Task: find the biaxial strain in the (001) plane at which the mean nearest-neighbour distance of TiAl2 (Cmmm) reaches 2.705 Å, within 0.003 Å. We answer this with PBE calculations in SIESTA 5.4.2. You can run the calculation at -1.5, -0.75, 0, +0.75 and +1.5 %, but at no other setting.

The first run is at +0.75 %. It gives 2.750 Å. With −0.75 % we get 2.721 Å. We chose this setting because the last value was too high and stretching a crystal usually moves its atoms apart. We draw a straight line through the last two results. It meets the target at about −1.58 %. We run at −1.5 %, the closest setting we have, and get 2.707 Å. With 2.707 Å at −1.5 %, the target is met. In total we made three runs.